We search 10 crystals of space group Fm-3m that contain oxygen for one with a bulk modulus of 169.57 GPa (to within 2.00 GPa), calculating candidates one by one with rigid-ion Morse in LAMMPS 22 Jul 2025.

From earlier calculations, the candidates have the following values of mean nearest-neighbour distance.

```
candidate  mean nearest-neighbour distance (Å)
Sr2ZrSnO6                               2.2130
Sr2SiGeO6                               2.0331
Ba2TiSnO6                               2.1746
BaSrGe2O6                               2.0974
BaCaZr2O6                               2.2534
SrCaTi2O6                               2.1043
BaSrTi2O6                               2.1465
BaCaTi2O6                               2.1288
Sr2TiSnO6                               2.1378
Ca2SiGeO6                               1.9850
```

We are guided by a trend from earlier results for crystals of space group Fm-3m that contain oxygen: a larger mean nearest-neighbour distance mostly comes with a lower bulk modulus. SrCaTi2O6 comes first, and its bulk modulus is 173.03 GPa. The value is above the target. The next candidate should have a larger mean nearest-neighbour distance. BaCaTi2O6 has 2.1288 Å, and it gives 168.41 GPa. This crystal is the one we were looking for, and the search ends here after two runs.